The task is to find the biaxial strain in the (0001) plane at which CdAs2O6 (P-31m) has an in-plane stress of 3.07 GPa, to within 0.60 GPa. The in-plane stress is calculated with PBEsol in VASP 6.6.1. The available settings are -1.5, -0.75, +0.75 and +1.5 %, and no other values can be run.

The first run, at -1.5 %, gives -6.28 GPa. The value so far is too low. Since more stretching needs more tensile stress, the next setting to try is +0.75 %, which gives 2.90 GPa. This is within the tolerance of the target, so the search ends here.